## Screening films with (110) faces for a target surface energy

The task here is to pick out, from 12 films with (110) faces, one with a surface energy of 1.03 J/m² to within 0.09 J/m². The surface energy is calculated one crystal after another, using LDA in VASP 6.6.1.

From earlier calculations, the mean nearest-neighbour distance of each candidate is already known:

```
candidate	crystal structure	film	mean nearest-neighbour distance (Å)
MoSiGe(110)	I4mm	4.6 Å	2.50
TaNbC2(110)	P4/mmm	8.9 Å	2.12
Nb(110)	bcc	11.5 Å	2.75
NiPtSi2(110)	P4mm	9.2 Å	2.33
MgAg(110)	CsCl type	11.4 Å	2.77
Na2S(110)	antifluorite	11.3 Å	2.72
SrO(110)	rock salt	7.2 Å	2.35
In2CoNi(110)	P4/mmm	8.6 Å	2.59
TiN(110)	rock salt	10.3 Å	2.03
CoCuAg(110)	I4mm	3.7 Å	2.38
Fe3NiB2(110)	Fmm2	7.0 Å	2.01
TiFeCoRe(110)	P4mm	8.3 Å	2.32
```

Guide for the choice: in earlier results for films with (110) faces, those with a larger mean nearest-neighbour distance mostly have a lower surface energy. TiFeCoRe(110) goes first and comes out at 2.61 J/m². Too high. Going to a larger mean nearest-neighbour distance, I picked MgAg(110) (2.77 Å), which gives 1.05 J/m². That matches the target of 1.03 J/m², and the search is done after two runs.